The target is a density of 4.51 g/cm³ for FeCu6GeS8 (F-43m), with a tolerance of 0.01 g/cm³. The biaxial strain in the (001) plane is varied between runs, each calculated with PET-OMat-S in UPET 0.3.1. At settings other than -2.4, -1.6, -0.8 and 0 %, no runs could be done.

The first run, at 0 %, gives 4.42 g/cm³. The current result is too low, and stretching a crystal usually lowers its density. This fixes the side on which the next setting is chosen. At -0.8 % the calculation gives 4.45 g/cm³. A straight line fitted through the two latest points meets the target near -2.40 %. The closest setting available, -2.4 %, yields 4.51 g/cm³. With this value the tolerance is met, and the search is complete.